How the share of S replaced by Se controls the band gap of Li2MgSnS4 (Pc)

The task is to find the share of S replaced by Se that brings the band gap of Li2MgSnS4 (Pc) to 1.841 eV, within 0.030 eV. Each run is a calculation with PBEsol in GPAW 26.7.0 with local orbitals. The geometries were not relaxed with the same method. They had been relaxed with r2SCAN in advance. Calculations are available only at the following settings: 0, 50, 75 and 100 %.

We begin at 50 %. The result is 2.115 eV.

The result lies too high. A single run cannot tell us the direction. A second run at 100 % gives 1.854 eV.

This is within the tolerance. No further run is needed.